I looked for a crystal among 9 crystals that contain cerium whose Debye temperature is 171 K, allowing 10 K either way, using PET-OMat-S in UPET on one candidate at a time.

Earlier calculations give the following mean nearest-neighbour distance for the candidates:

```
candidate,structure,mean nearest-neighbour distance (Å)
Ce2AsN,R-3m,2.671
CeSn3,Cu3Au type,3.339
Ce2GaSb4As,I4mm,3.160
Ce2AlFeO6,P4/mmm,2.056
LiCe2ZnIn2,P-6m2,2.886
CeHfN2,P4/mmm,2.396
Ce2GaSb4As,Cmmm,3.139
CeO2,fluorite,2.366
LiCeBi,half-Heusler,2.979
```

Among crystals that contain cerium, a larger mean nearest-neighbour distance has mostly gone with a lower Debye temperature in earlier results, so I let that guide which candidate to try.

For LiCeBi, the first candidate, I get 192 K. The result is too high. Next is Ce2GaSb4As (Cmmm), whose mean nearest-neighbour distance is larger at 3.139 Å, and it gives 177 K. This is the crystal I was looking for.